Target: a minimum direct gap of 3.27 eV within 0.20 eV, among 8 crystals with the rutile structure. Each candidate is calculated in turn with G0W0@PBE in VASP. Prior structure relaxation: PBEsol. Already known mean atomic mass per candidate:

```
candidate  mean atomic mass (u)
HfO2                         70
BeF2                         16
MgH2                          9
CdF2                         50
TiO2                         27
ZrO2                         41
MgF2                         21
ZnF2                         34
```

Among crystals with the rutile structure, those with a higher mean atomic mass have mostly had a smaller minimum direct gap in earlier results, which guides the search. First candidate: MgH2, 6.72 eV. The value is above the target, so the next candidate has a higher mean atomic mass. This is TiO2 (27 u), which gives 3.25 eV. Close enough to 3.27 eV, so this is the crystal sought.